The density of Al2NiCu (P4/mmm) as a function of share of Al replaced by In: locating the target

We want the share of Al replaced by In at which the density of Al2NiCu (P4/mmm) comes to 6.7 g/cm³, give or take 0.2 g/cm³, and we are finding it with PBE in VASP. We can carry out the calculations at 0, 25, 50, 75 and 100 %, and at no other settings.

Starting from 50 %, we get 7.5 g/cm³. Too high so far. To see which way the value moves, we ran a second point at 75 % and got 8.2 g/cm³. Drawing a straight line through the last two results puts the target near 21 %. We ran the closest available setting, 25 %, and got 6.7 g/cm³. That result falls inside the tolerance, which completes the search.

The table below lists every run described above, in the order in which it was done.

| share replaced (%) | density (g/cm³) |
|---|---|
| 50 | 7.5 |
| 75 | 8.2 |
| 25 | 6.7 |